Which of 8 crystals of space group Fm-3m has a band gap of 1.24 eV, within 0.10 eV? To find out, I calculated the band gap with rev-vdW-DF2 in Quantum ESPRESSO 7.5 for one candidate after another. The structures used here had already been relaxed with PBEsol.

Each candidate is listed below with its mean atomic mass, known in advance.

| candidate | mean atomic mass (u) |
|---|---|
| Cs2InBiBr6 | 106.9 |
| Cs2InSbBr6 | 98.2 |
| Cs2ScInBr6 | 90.5 |
| Rb2TiCl6 | 47.9 |
| Cs2SnCl6 | 66.4 |
| Cs2InAuBr6 | 105.7 |
| Cs2SnBr6 | 96.0 |
| Rb2HfCl6 | 62.5 |

Earlier results show that, among crystals of space group Fm-3m, a higher mean atomic mass mostly goes with a smaller band gap. This guided which candidate I tried next. I calculated Rb2HfCl6 first. The result was 4.03 eV. The result was above the target, so the next run was Cs2InBiBr6, with its higher mean atomic mass of 106.9 u. It gave 0.44 eV. The last two results place the target at a mean atomic mass of about 97.0 u on a straight line. Nearest among the remaining crystals is Cs2SnBr6 (96.0 u), which gave 1.19 eV. With this result within the tolerance, the search is over after three runs, and this is the crystal I was after.